# How the strain along [1-100] under uniaxial stress controls the transverse strain of TiMoCN (P3m1)

The question is this. At which strain along [1-100] under uniaxial stress does the transverse strain of TiMoCN (P3m1) reach 0.10 %, within 0.02 %? Calculations with PBE in Quantum ESPRESSO will answer it. Only the settings -1, -0.5, +0.5 and +1 % can be computed. Values between them are not available.

The first setting is -1 %. It gives 0.20 %. So far the result is too high. It is known that a crystal that is stretched in one direction usually shrinks across it. The search therefore moves to +0.5 %. The value there is -0.10 %.

Drawing a straight line through the last two points, we expect the target near -0.50 %. The run at -0.5 %, the nearest setting, gives 0.10 %. This lies within the tolerance of the target, so the search ends.